Searching crystals that contain sulfur for a target maximum zone-centre phonon frequency without LO shift

Which of 10 crystals that contain sulfur has a maximum zone-centre phonon frequency without LO shift of 269.74 cm⁻¹, within 10.00 cm⁻¹? We calculate the maximum zone-centre phonon frequency without LO shift one candidate at a time with PBE+D3(BJ) in Quantum ESPRESSO 7.5. Earlier calculations give the mean nearest-neighbour distance of each candidate, listed below.

| candidate | structure | mean nearest-neighbour distance (Å) |
|---|---|---|
| SiS2 | Ibam | 2.1414 |
| SnS2 | I-42d | 2.4241 |
| Al4Se3S | Pm | 2.4010 |
| SnSeS | P3m1 | 2.6441 |
| Ag2S | antifluorite | 2.6533 |
| ZnSnS2 | Cm | 2.4079 |
| AlGaSeS | P3m1 | 2.3962 |
| Ga2SeS | P6_3mc | 2.4079 |
| In2SeS | P-3m1 | 2.5951 |
| SiS2 | P4_2/nmc | 2.1545 |

Among crystals that contain sulfur, a larger mean nearest-neighbour distance has mostly gone with a lower maximum zone-centre phonon frequency without LO shift in earlier results. We use that to guide the choice.

The search begins with Ag2S. Its maximum zone-centre phonon frequency without LO shift is 86.52 cm⁻¹.

Below the target. SnS2 has a smaller mean nearest-neighbour distance, 2.4241 Å, and gives 342.25 cm⁻¹.

The value lies above the target, and In2SeS, whose mean nearest-neighbour distance of 2.5951 Å is larger, is tried next. The result is 274.28 cm⁻¹.

That fits the target of 269.74 cm⁻¹, so this crystal is the answer.